Matching a wanted volume per atom across crystals that contain aluminium

Which of 11 crystals that contain aluminium has a volume per atom of 15.055 Å³, within 0.500 Å³? We calculate the volume per atom for one candidate at a time, with PBE in SIESTA 5.4.2.

Each candidate comes with a known mean atomic mass, listed below.

```
candidate         mean atomic mass (u)
Al6GaAs7 (I-4m2)                    54
AlGa3Sb2As2 (Cm)                    79
TiNbAl3Co (Amm2)                    47
YAl2In2N5 (Cm)                      44
InAlN2 (Cm)                         42
TiAl2Ag (P4/mmm)                    52
AlGaInN3 (I4mm)                     42
Al3SbAsP (P3m1)                     51
TiAlPtRu (P4mm)                     93
AlGa4InP6 (Cm)                      51
Al3InN4 (Pm-3m)                     31
```

The choice follows a trend from earlier results for crystals that contain aluminium: a higher mean atomic mass mostly comes with a larger volume per atom.

1. Candidate one is AlGa4InP6. The calculation gives 22.084 Å³.
2. This is too high. So we pick a crystal with a lower mean atomic mass: Al3InN4, with 31 u. It gives 9.947 Å³.
3. This is too low. So we pick a crystal with a higher mean atomic mass: YAl2In2N5, with 44 u. It gives 14.193 Å³.
4. We draw a straight line through the last two points. It predicts the target near a mean atomic mass of 47 u. The closest remaining candidate is TiNbAl3Co (47 u). Its result is 15.144 Å³.

This crystal meets the target. No further calculation is needed.